Which of 9 crystals of space group I-4m2 has a minimum optical phonon frequency of 110 cm⁻¹, within 2 cm⁻¹? To find out, I calculated the minimum optical phonon frequency for one candidate at a time. I used PET-OMat-S in UPET. Earlier calculations provide the bulk modulus of all candidates. These values are listed below.

| candidate | bulk modulus (GPa) |
|---|---|
| SiGe9 | 58.2 |
| Ga2BP3 | 98.7 |
| Al2InAsP2 | 69.5 |
| Sc5Al2InN8 | 144.6 |
| CaFeCoBi2 | 56.3 |
| Ga2BAsP2 | 89.7 |
| TiSiO4 | 203.4 |
| GeSn3C2 | 77.1 |
| Mg4CdO5 | 108.8 |

The choice of candidate follows earlier results. For crystals of space group I-4m2, the bulk modulus and the minimum optical phonon frequency mostly rise together. The first crystal to be calculated is SiGe9. It gives 62 cm⁻¹. Since the value is too low, the search moves to a higher bulk modulus. The next candidate is Ga2BP3, with 98.7 GPa. It gives 97 cm⁻¹. Following a linear estimate, the target should lie at a bulk modulus of about 113.7 GPa. No remaining crystal is closer to this than Mg4CdO5, at 108.8 GPa. Its result is 77 cm⁻¹. The result for Mg4CdO5 is further from the target than before. The rule of thumb predicted the opposite. So the bulk modulus does not explain everything. The search continues from here. Since the value is too low, the search moves to a higher bulk modulus. The next candidate is Sc5Al2InN8, with 144.6 GPa. It gives 109 cm⁻¹. The target of 110 cm⁻¹ is met within the tolerance. The search over crystals took four runs.